To identify which of 12 crystals that contain caesium reaches an electronic permittivity of 2.92, within 0.10, the candidates are calculated in turn with PBEsol in VASP. For each candidate, the band gap from earlier calculations is shown in the table.

\begin{tabular}{lr}
\hline
candidate & band gap (eV) \\
\hline
CsLaS2 (R-3m) & 2.341 \\
Cs2NaSbCl6 (Fm-3m) & 2.967 \\
CsLiO (Cmcm) & 1.614 \\
CsCaBr3 (P6\_3/mmc) & 4.101 \\
CsBe2BO3F2 (R32) & 6.063 \\
Cs2NaLuCl6 (Fm-3m) & 5.359 \\
Cs3RbF4 (Im-3m) & 6.051 \\
CsInO2 (P6\_3/mmc) & 2.099 \\
CsNaBeF4 (P6\_3) & 6.375 \\
CsScF4 (I-4m2) & 6.595 \\
CsAuO (Cmcm) & 1.512 \\
Cs3NbO8 (I-42m) & 2.880 \\
\hline
\end{tabular}

Among crystals that contain caesium, a lower electronic permittivity is mostly seen where the band gap is larger, according to earlier results. This guides the selection.

An electronic permittivity of 3.25 is obtained for the first candidate, Cs2NaSbCl6. Too high a value is obtained, so the search moves to a larger band gap. For CsCaBr3, with 4.101 eV, the result is 3.05. From a linear estimate through the last two results, the target corresponds to a band gap of about 4.838 eV. The closest remaining candidate is Cs2NaLuCl6, with 5.359 eV, which yields 2.88. The crystal sought is thus found after three runs.